To find the biaxial strain in the (001) plane at which the maximum zone-centre phonon frequency without LO shift of SrTiO3 (I4/mcm) is 804 cm⁻¹, within 2 cm⁻¹, I ran a series of calculations with PBE in GPAW 26.7.0. I should add that I can only run the calculations at -3, -2, -1 and 0 % and at nothing in between.

To begin with I tried 0 %, which gave 793 cm⁻¹.

Because the run at the end of the range already gave too low a value, the remaining candidates all lay on one side of it. Of those, -1 % was next, and it gave 803 cm⁻¹. Since this lies within the tolerance, the search was complete after two runs.